### Selecting a crystal by maximum zone-centre phonon frequency without LO shift from crystals of space group I4_1/a

The goal is a maximum zone-centre phonon frequency without LO shift of 681.38 cm⁻¹, with a tolerance of 30.00 cm⁻¹. We go through 8 crystals of space group I4_1/a one at a time and calculate the maximum zone-centre phonon frequency without LO shift with MACE-MPA-0 in MACE 0.3.16. Earlier calculations give the bulk modulus of each candidate, as listed below.

| candidate | bulk modulus (GPa) |
|---|---|
| SrWS4 | 39.56 |
| ScAsO4 | 154.05 |
| ZrNb2H4 | 178.73 |
| ZrCo2H4 | 167.22 |
| Au2PbO4 | 65.69 |
| In4Au | 40.49 |
| NbAlO4 | 178.37 |
| K2Si2O5 | 66.75 |

The search draws on earlier results for crystals of space group I4_1/a, which show that a higher bulk modulus mostly comes with a higher maximum zone-centre phonon frequency without LO shift.

1. A calculation on ZrCo2H4 opens the search and returns 1428.89 cm⁻¹.
2. This is too high, so the next candidate has a lower bulk modulus: K2Si2O5, at 66.75 GPa. It gives 1094.71 cm⁻¹.
3. To bring the result down toward the target, we choose a lower bulk modulus: In4Au with 40.49 GPa, giving 119.70 cm⁻¹.
4. A straight line through the last two results puts the target at a bulk modulus of about 55.62 GPa. Of the remaining candidates, Au2PbO4 comes nearest (65.69 GPa) and gives 567.32 cm⁻¹.

After four runs, the search stops without a crystal that meets the target of 681.38 cm⁻¹. The trend in the results and the guiding rule point to bulk modulus between 65.69 GPa and 66.75 GPa. No remaining candidate lies in that interval. Au2PbO4 comes closest, with 567.32 cm⁻¹.